Selection of crystals that contain tantalum by shear modulus

Calculations with SevenNet-l3i5 in SevenNet 0.13.0 are made, one candidate after another, to find which of 15 crystals that contain tantalum reaches a shear modulus of 70.1 GPa within 4.0 GPa. For each of the candidates, the volume per atom is already known from previous calculations and is shown below.

```
candidate	structure	volume per atom (Å³)
TaGeSnC	P3m1	19.4
ScTa2AlO8	P2	11.2
ScTaO4	Pnc2	12.0
ZrHfTa4Nb6N12	Cm	11.0
TaAs	NiAs type	17.6
TaNb3Zn2Ge4Sb2	I4mm	18.5
LaTaSe2O2	R-3m	19.0
HfTaC2	P-3m1	12.5
TaWC	R3m	13.5
HfTa2Ge6	C222	16.9
Ta2MoN3	P-6m2	10.7
K2TaBiO6	Fm-3m	14.1
Ta3Al3N8	Pm	13.6
Sr2TaFeO6	P4/mmm	13.1
Hf2TaNb2C5	R3m	11.8
```

Earlier results for crystals that contain tantalum show that those with a larger volume per atom mostly have a lower shear modulus. This guides the choice of candidates. The first calculation concerns TaGeSnC, and the result is 20.0 GPa. A smaller volume per atom is called for, as the last value was too low. For HfTa2Ge6, with a volume per atom of 16.9 Å³, the calculation gives 72.2 GPa. This crystal therefore meets the requirement, and the search ends.